Among 12 crystals that contain lithium, one is sought whose band gap equals 4.2 eV to within 0.2 eV. Candidates are calculated in turn with LDA, using the unnamed plane-wave code. Previous calculations have established the formation energy of all candidates. The values are collected in the table that follows.

```
candidate,formation energy (eV/atom)
LiZn (P4/mmm),-0.15
Li8TiO6 (P6_3cm),-2.43
Li3PSe2S2 (Fmm2),-0.90
Li3PSe4 (I-42m),-0.76
Li3PSe3S (Cm),-0.83
LiCo2O4 (spinel),-1.64
LiFeSeS (P3m1),-0.57
Li8SiO6 (P6_3cm),-2.44
LiAlO2 (P6_3/mmc),-2.84
Li2TaNbO6 (C2),-2.88
Li8SnO6 (P6_3cm),-2.07
Li2BiAsO6 (P4/m),-1.41
```

Among crystals that contain lithium, a higher formation energy has generally gone together with a smaller band gap in earlier results, and the search makes use of this.

The search begins with Li3PSe3S. Its band gap is calculated to be 1.9 eV. A lower formation energy is called for, as the last value was too low. For Li8SnO6, with a formation energy of −2.07 eV/atom, the calculation gives 2.5 eV. Since the value is too low, LiAlO2 is calculated next, its formation energy (−2.84 eV/atom) being lower. The result is 4.1 eV. The search thus ends with this crystal, whose value matches the target of 4.2 eV within the tolerance.